Finding the pressure that gives ZrHf2TiS8 (P-42m) a target volume per atom

The aim was a volume per atom of 19.2 Å³ for ZrHf2TiS8 (P-42m), to within 0.1 Å³, by adjusting the pressure. The calculations used PBE in CP2K. No settings other than 0, 2.5, 5, 7.5 and 10 GPa can be used for the runs.

At 0 GPa, the calculation gives 20.1 Å³.

Because pressure lowers the volume per atom, and the current value is too high, the appropriate next step is 2.5 GPa. The run there gives 19.6 Å³.

Drawing a straight line through the two most recent points puts the target near 4.5 GPa, so the next run is at 5 GPa, the closest setting available, and it yields 19.2 Å³.

This agrees with 19.2 Å³ within the tolerance, so no further runs are needed.